Finding the pressure that gives MnTe (NiAs type) a chosen mean nearest-neighbour distance

Our aim is a mean nearest-neighbour distance of 2.6514 Å for MnTe (NiAs type), within 0.0070 Å, by choosing the pressure. We find the right setting through PBEsol calculations done with VASP. The settings open to us are limited to 0, 2, 4 and 6 GPa, so only these can be considered.

We start with 0 GPa and obtain 2.7817 Å.

We know that pressure usually brings the atoms closer together. With the current value too high, this points to 2 GPa as the next setting, and the run there gives 2.7362 Å.

If we draw a straight line through the last two results, it meets the target near 5.7 GPa. We therefore run at 6 GPa, the closest available setting, and obtain 2.6505 Å.

This value is close enough to the target, so the search is finished.